## Finding a crystal with a given density among crystals that contain oxygen

The question was which of 11 crystals that contain oxygen came to a density of 3.70 g/cm³, within 0.20 g/cm³. Candidates were calculated one after the other with LDA in Quantum ESPRESSO. Before the runs, the mean atomic mass of all candidates was available, as follows.

| candidate | mean atomic mass (u) |
|---|---|
| Ca2MgSO6 (Fm-3m) | 23.25 |
| Si2GeO6 (C2) | 24.98 |
| RbW2O6 (Fd-3m) | 61.02 |
| TaAgO3 (cubic perovskite) | 67.36 |
| MgZn2O3 (P3m1) | 33.84 |
| AlHO2 (Pmn2_1) | 15.00 |
| SrZrTeO2 (P4/mmm) | 67.69 |
| GaBiO3 (R3c) | 65.34 |
| LiNbCrO4 (Imma) | 30.83 |
| ZrTiGe2O6 (I4mm) | 38.03 |
| PbTiO3 (P4mm) | 60.61 |

Guide for the choice: in earlier results for crystals that contain oxygen, those with a higher mean atomic mass mostly also had a higher density.

Run 1 was on SrZrTeO2. The density came to 5.56 g/cm³. To bring the value down toward the target, a lower mean atomic mass was tried: RbW2O6, at 61.02 u, which gave 6.80 g/cm³. Against the rule of thumb, the value for RbW2O6 moved further from the target. So the mean atomic mass was not the only factor, and the search continued. Since the value was too high, the next candidate needed a lower mean atomic mass. MgZn2O3, at 33.84 u, was run and gave 4.93 g/cm³. Fitting a straight line to the last two results pointed to a mean atomic mass of about 15.96 u. Next was AlHO2, with 15.00 u, the nearest available. Result: 3.67 g/cm³. That matched the target of 3.70 g/cm³ within the tolerance, and the search among crystals stopped here.